Search among crystals that contain tellurium for a target density

Which of 13 crystals that contain tellurium has a density of 5.257 g/cm³, within 0.200 g/cm³? The density is calculated for one candidate at a time, with LDA in VASP. Known values of the mean atomic mass for the candidates are given in the following table.

\begin{tabular}{lrr}
\hline
candidate & structure & mean atomic mass (u) \\
\hline
PdTe & NiAs type & 117.01 \\
Li3TeH & Pm-3m & 29.89 \\
LaSbTe & P4/nmm & 129.42 \\
BiTe & zinc blende & 168.29 \\
CsLiCr2Te2S3 & P3m1 & 66.14 \\
HfTe3 & P2\_1/m & 140.32 \\
MgTe & NiAs type & 75.95 \\
HgTe & I-4m2 & 164.09 \\
LiTeO3 & cubic perovskite & 36.51 \\
SiTe2 & fluorite & 94.43 \\
ZrGeTe & P4/nmm & 97.15 \\
SiTe2 & CdI2 type & 94.43 \\
NbTe2 & CdI2 type & 116.04 \\
\hline
\end{tabular}

For crystals that contain tellurium, earlier results indicate that the mean atomic mass and the density mostly rise together. Candidates were therefore chosen on this basis.

ZrGeTe is calculated first. A density of 7.808 g/cm³ is obtained. The last value lies above the target. Moving to a lower mean atomic mass, LiTeO3 (36.51 u) is calculated, and 4.796 g/cm³ is obtained. With the result too low, CsLiCr2Te2S3 is taken next, as its mean atomic mass of 66.14 u is higher. It gives 5.262 g/cm³. The target 5.257 g/cm³ is thereby met, so this crystal was taken as the one looked for.